## Search among films with (11-20) faces for a target surface energy

The question was which of 12 films with (11-20) faces has a surface energy of 2.129 J/m², within 0.080 J/m². We calculated the surface energy for one candidate at a time with PET-OMAD-S in UPET.

The mean nearest-neighbour distance of each candidate was already known from earlier calculations and is listed below.

| candidate | crystal structure | film | mean nearest-neighbour distance (Å) |
|---|---|---|---|
| Ba2N(11-20) | R-3m | 10.1 Å | 2.53 |
| MoN(11-20) | WC type | 8.5 Å | 2.10 |
| In3Sb2As(11-20) | P3m1 | 9.0 Å | 2.72 |
| Hg3Te2Se(11-20) | P3m1 | 9.0 Å | 2.69 |
| TaSiC2(11-20) | P3m1 | 8.0 Å | 1.92 |
| GeSn2Te2Se(11-20) | P3m1 | 4.3 Å | 2.76 |
| AlGaAsP(11-20) | P3m1 | 7.9 Å | 2.36 |
| TiMoN2(11-20) | P6_3/mmc | 4.3 Å | 2.00 |
| TaNbP2(11-20) | P-6m2 | 4.9 Å | 2.47 |
| PdTe(11-20) | NiAs type | 10.4 Å | 2.70 |
| Mg3P2(11-20) | P-3m1 | 12.4 Å | 2.55 |
| CaAl2Si2(11-20) | P-3m1 | 8.3 Å | 2.57 |

We used a trend from earlier results for films with (11-20) faces: those with a larger mean nearest-neighbour distance mostly have a lower surface energy. The first candidate was In3Sb2As(11-20), and its surface energy came out as 0.413 J/m². This was too low, so a crystal with a smaller mean nearest-neighbour distance came next: MoN(11-20), whose mean nearest-neighbour distance is 2.10 Å. It gave 2.081 J/m². The result was within the tolerance, and the search ended with this crystal.